# Which of the crystals of space group P3m1 has the wanted volume per atom

Goal: among 13 crystals of space group P3m1, find one whose volume per atom is 32.6 Å³ within 0.7 Å³. Calculations use LDA in CP2K, one crystal at a time. Known values of the mean atomic mass for the candidates:

| candidate | mean atomic mass (u) |
|---|---|
| MgZnSeS | 50.2 |
| In2B4Sb5N | 74.6 |
| AgSbI4 | 122.9 |
| Ga6In2TeSe7 | 83.0 |
| Al2BiAs | 84.5 |
| InB3As2N2 | 40.6 |
| AlInTeSe | 87.1 |
| Al8Te3Se3S2 | 56.2 |
| TiSeS | 53.0 |
| AlGa2SbAs2 | 73.0 |
| GeC | 42.3 |
| Ga2InAs3 | 79.8 |
| Al2GaSbP2 | 51.2 |

For crystals of space group P3m1, those with a higher mean atomic mass mostly have a larger volume per atom. We use this to choose the next candidate.

For Al8Te3Se3S2, the first candidate, the volume per atom is 25.4 Å³. This is too low, so we pick a crystal with a higher mean atomic mass: Al2BiAs, at 84.5 u. It gives 26.3 Å³. That falls short. A higher mean atomic mass should help, so we take AgSbI4 with 122.9 u. It yields 32.6 Å³. This crystal fits, and the search is done after three runs.